## Finding the biaxial strain in the (001) plane at which BaS (rock salt) reaches a target strain normal to the plane

Calculations with PBE+D3 in SIESTA were used to determine the biaxial strain in the (001) plane at which BaS (rock salt) attains a strain normal to the plane of -0.299 %, within 0.030 %. Within this study, runs can be made at -1, -0.5, +0.5 and +1 % and at no other setting.

The first run, at -1 %, gives 0.333 %. At this stage the result was too high. It is known that a crystal that is stretched in a plane usually gets thinner across it, so +0.5 % was chosen next, giving -0.153 %.

A straight line through the last two runs reaches the target at about +0.95 %. The nearest available setting, +1 %, gives -0.304 %. This lies within the tolerance, and the search for -0.299 % ended after three runs.

In the following table, the runs are collected in the order in which they were carried out.

| strain (%) | normal strain (%) |
|---|---|
| -1 | 0.333 |
| 0.5 | -0.153 |
| 1 | -0.304 |